The task is to pick, from 11 crystals of space group R-3m that contain rhodium, a crystal with a Debye temperature of 456.55 K within 10.00 K. We calculate the Debye temperature with MACE-MPA-0 in MACE, one candidate at a time.

We begin from the mean nearest-neighbour distance of each candidate, known from earlier calculations and shown in the table below.

| candidate | mean nearest-neighbour distance (Å) |
|---|---|
| AlCo2Rh | 2.522 |
| Co2NiRh | 2.528 |
| Co2PtRh | 2.624 |
| LiRhO2 | 2.116 |
| Co2RhIr | 2.616 |
| Cu3Rh | 2.580 |
| Co2RhRu | 2.602 |
| Hf2Al3Rh | 2.718 |
| Rh3Pb2Te2 | 2.730 |
| RhPb | 2.828 |
| Co3Rh | 2.500 |

Earlier results for crystals of space group R-3m that contain rhodium show that those with a larger mean nearest-neighbour distance mostly have a lower Debye temperature. This guides the choice of the next candidate. A first calculation for Co2RhRu yields a Debye temperature of 495.49 K. This is too high, so we turn to a crystal with a larger mean nearest-neighbour distance: Co2PtRh, with 2.624 Å. It gives 412.39 K. That falls short, so a crystal with a smaller mean nearest-neighbour distance is next. For Co2RhIr, with a mean nearest-neighbour distance of 2.616 Å, we find 454.62 K. This is the crystal that was sought, so the search ends here.